This brief records a search for the biaxial strain in the (001) plane that brings the density of LaIrSi3 (I4mm) to 7.536 g/cm³, to within 0.020 g/cm³, using PBE as implemented in Quantum ESPRESSO 7.5. The runs were restricted to -2, -1, 0, +1 and +2 %, and no other settings can be evaluated.

The run at +1 % returns 7.454 g/cm³.

At this stage the result is too low. It is known that stretching a crystal usually lowers its density. The search therefore moves to 0 %, where the value is 7.547 g/cm³. This lies within the tolerance, and the search ends here.